Looking through crystals of three elements for a suitable effective hole mass

The question here is which of 8 crystals of three elements has an effective hole mass of 0.207 mₑ, within 0.050 mₑ. The effective hole mass is calculated one candidate at a time with PBEsol in GPAW. The crystal structures used here had been relaxed beforehand with a different method, r2SCAN+rVV10. From previous calculations, the band gap is known for all of the candidates. These values are collected in the table.

| candidate | structure | band gap (eV) |
|---|---|---|
| W3Te4Se2 | P3m1 | 0.426 |
| Ge2SeS | P2_1/c | 0.862 |
| Ge3PbS4 | Pm | 0.779 |
| Ge2TeSe | Pmn2_1 | 0.377 |
| ZnSnO2 | P4mm | 1.445 |
| Ge2Bi2Te5 | P-3m1 | 0.616 |
| Ge2TeSe | P2_1/m | 0.456 |
| GeSnO2 | P4mm | 0.510 |

The choice of candidates was guided by a trend seen in earlier results for crystals of three elements: those with a larger band gap mostly have a larger effective hole mass. The search starts with Ge2SeS, which gives 1.100 mₑ. This is too high, so the next candidate has a smaller band gap: Ge2TeSe (Pmn2_1), with 0.377 eV. It gives 0.231 mₑ. With this value inside the tolerance, this crystal is the one that was looked for.